Choosing the biaxial strain in the (001) plane at which SnTe (rock salt) attains a required volume per atom

At which biaxial strain in the (001) plane does the volume per atom of SnTe (rock salt) reach 34.845 Å³, to within 0.100 Å³? Calculations with SevenNet-0 in SevenNet are used to find out. Calculations can be run only at the following settings: -1.5, 0, +1.5 and +3 %.

We begin at 0 %, which gives 32.907 Å³.

As things stand the result is too low. We know that stretching a crystal usually gives it more volume, and this points towards +3 %. That setting gives 34.787 Å³.

That is close enough to the target to count, and the search ends here.